Task: find the biaxial strain in the (0001) plane at which the volume per atom of Ga3InSbN3 (P3m1) reaches 16.13 Å³, within 0.03 Å³. Calculations use rVV10 in the unnamed code. We can run at -2.4, -1.6, -0.8 and 0 % and at no other setting.

We begin at 0 % and get 16.58 Å³. The value so far is too high. Since stretching a crystal usually gives it more volume, the next setting is -0.8 %. It gives 16.35 Å³. A straight line through the last two runs reaches the target at about -1.57 %. The nearest available setting is -1.6 %. It gives 16.13 Å³. Result accepted: -1.6 %, with 16.13 Å³. Total: three runs.